# Selecting one of the crystals that contain ruthenium by its formation energy

Among 11 crystals that contain ruthenium, one is sought whose formation energy lies within 0.06 eV/atom of -0.69 eV/atom. Each candidate is calculated in turn with PBEsol in VASP 6.6.1.

The mean nearest-neighbour distance of each candidate is known from earlier calculations and is listed below.

| candidate | structure | mean nearest-neighbour distance (Å) |
|---|---|---|
| Ru3WO8 | C2/m | 1.94 |
| Nb3RuO8 | Immm | 2.00 |
| Al2CuPtRu2 | P-4m2 | 2.47 |
| CoRuSi4 | I4_1/amd | 2.33 |
| FeCoRuSi | F-43m | 2.47 |
| Ru2Si3 | P-4c2 | 2.32 |
| NiRuSi4 | P4/nmm | 2.37 |
| RuMoN2 | P-3m1 | 2.14 |
| RhRu5 | R32 | 2.63 |
| TaCo3Ru2 | P3m1 | 2.50 |
| Ni2Ru2SiGe | P4mm | 2.35 |

Among crystals that contain ruthenium, earlier calculations indicate that a larger mean nearest-neighbour distance usually goes with a higher formation energy, and the search is guided accordingly.

1. The search starts with FeCoRuSi, which gives -0.36 eV/atom.
2. This is too high, so a crystal with a smaller mean nearest-neighbour distance is taken next: NiRuSi4, with 2.37 Å. It gives -0.42 eV/atom.
3. Since the value lies above the target, Ru2Si3 is chosen for its smaller mean nearest-neighbour distance of 2.32 Å. Its result is -0.67 eV/atom.

This crystal meets the target of -0.69 eV/atom, which concludes the search after three runs.